The task is to identify which of 14 crystals that contain indium has an elastic constant C12 within 4.00 GPa of 138.30 GPa, calculating the elastic constant C12 with PBEsol in the unnamed code for one candidate at a time. Earlier calculations give the mean nearest-neighbour distance of each candidate, listed below.

\begin{tabular}{lrr}
\hline
candidate & structure & mean nearest-neighbour distance (Å) \\
\hline
MgIn3 & Cu3Au type & 3.23 \\
ScIn5N6 & P3m1 & 2.14 \\
GaInSb2 & R-3m & 2.89 \\
AlIn2N3 & P6\_3mc & 2.02 \\
GaIn5SbP5 & P3m1 & 2.53 \\
InSbAsN & P3m1 & 2.34 \\
GaInO3 & R3 & 2.00 \\
GaIn6As7 & R3m & 2.59 \\
ScInO3 & R-3 & 2.07 \\
GaInSe3 & P6\_3/mmc & 2.58 \\
ScInPdPt & F-43m & 2.81 \\
GaIn & CsCl type & 3.06 \\
GaIn2As3 & P3m1 & 2.54 \\
InCuSe2 & I-42d & 2.45 \\
\hline
\end{tabular}

Earlier results for crystals that contain indium show that those with a larger mean nearest-neighbour distance mostly have a lower elastic constant C12. This guides the choice of candidates.

1. The first candidate is GaIn6As7, with an elastic constant C12 of 38.61 GPa.
2. Below target, so the search moves to GaInO3, with a smaller mean nearest-neighbour distance (2.00 Å), and obtains 135.76 GPa.

With this result the crystal in question is found, after two runs.